Tuning the maximum zone-centre phonon frequency without LO shift of InSe (single layer) by biaxial strain in its plane

Target: a maximum zone-centre phonon frequency without LO shift of 214.44 cm⁻¹ for InSe (single layer), within 0.80 cm⁻¹. The setting varied is biaxial strain in its plane, and the maximum zone-centre phonon frequency without LO shift is calculated with PBE using VASP 6.6.1. Runs are available only at 0, +1, +2 and +3 %.

First, at 0 %: 215.89 cm⁻¹.

Too high at the extreme setting means every candidate left lies on one side of it. The next run uses +1 % and returns 212.12 cm⁻¹. The search ends without a match. The target of 214.44 cm⁻¹ lies between the results for 0 % and +1 %, two neighbouring settings, but neither is within tolerance. The closest is 0 %, with 215.89 cm⁻¹. A straight line between the two results reaches the target at about +0.4 %.